Aim: find which of 10 crystals of space group P4/nmm has a minimum direct gap of 0.73 eV, within 0.10 eV. The minimum direct gap is calculated with rev-vdW-DF2 in VASP, one candidate at a time. Each candidate's mean atomic mass is already available:

```
candidate  mean atomic mass (u)
Bi2Te2O                   137.8
SnO                        67.4
PbO                       111.6
CdPbO2                     87.9
GeO                        44.3
Pb2TeSe                   155.2
SrClF                      47.4
BiBrO                     101.6
BaSnF4                     55.3
SrO                        51.8
```

Earlier data on crystals of space group P4/nmm: mean atomic mass and minimum direct gap mostly move in opposite directions. So a higher mean atomic mass points to a smaller minimum direct gap. This guides the selection. Start with GeO. The run gives 1.87 eV. This is too high. The next choice is SnO, whose mean atomic mass is higher, at 67.4 u. It gives 2.04 eV. The result for SnO moved away from the target. This goes against the rule of thumb. So the mean atomic mass is not all that counts. The search goes on. Since the value exceeds the target, I took BiBrO, whose mean atomic mass is higher at 101.6 u. The result was 2.29 eV. This step went away from the target, although the rule of thumb said otherwise. So the mean atomic mass does not explain everything. BiBrO is set aside, and the search continues. We are above the target, so we look for a higher mean atomic mass. The choice falls on Pb2TeSe, with 155.2 u, which gives 0.41 eV. A linear estimate places the target near a mean atomic mass of 146.1 u. The next candidate is Bi2Te2O (137.8 u), the closest of those remaining, with a result of 0.68 eV. This is the crystal we were looking for. No further candidate is needed.